The task is to find which of 11 crystals that contain nickel has a Debye temperature of 311.80 K, within 3.00 K. The Debye temperature is calculated for one candidate at a time, with EAM in LAMMPS. Earlier calculations give the mean nearest-neighbour distance of each candidate. The table lists them.

| candidate | mean nearest-neighbour distance (Å) |
|---|---|
| Fe2CoNi (R3m) | 2.52 |
| Fe2Ni8PdPt (Pm) | 2.47 |
| NiCu2Ag (R3m) | 2.57 |
| Co2NiPd2 (R3m) | 2.55 |
| Fe2Ni3Pd3 (Pm) | 2.56 |
| CoNi2Pd3 (Amm2) | 2.60 |
| AlNi6Pt (P4/mmm) | 2.54 |
| CoNi2Cu (P2/m) | 2.50 |
| CoNiPd2Pt2 (P2_1/m) | 2.60 |
| Fe2CoNi (I4/mmm) | 2.51 |
| FeNiPd2 (P2/m) | 2.64 |

Earlier results cover crystals that contain nickel. In them, a lower Debye temperature usually accompanies a larger mean nearest-neighbour distance. That trend guides which candidate comes next.

CoNi2Cu is calculated first. Its Debye temperature is 433.71 K. The result is above the target. So a crystal with a larger mean nearest-neighbour distance comes next: FeNiPd2, at 2.64 Å. It yields 313.53 K. It matches the target of 311.80 K. The search stops after two runs.